At which pressure does the lattice parameter a of VFeNiSi (I-4m2) come to 4.012 Å within 0.002 Å? This was determined from a series of PET-OMat-S calculations performed with UPET 0.3.1. Runs are available at 0, 4, 8, 12 and 16 GPa and at no other settings.

At 0 GPa, the calculated value is 4.040 Å.

The current value is too high. As pressure usually shortens the lattice parameters, the appropriate next setting is 4 GPa, and this yields 4.025 Å.

A straight line through the last two runs reaches the target at about 7.5 GPa. The nearest available setting is 8 GPa, which gives 4.013 Å.

This lies within the tolerance, and the search ends here.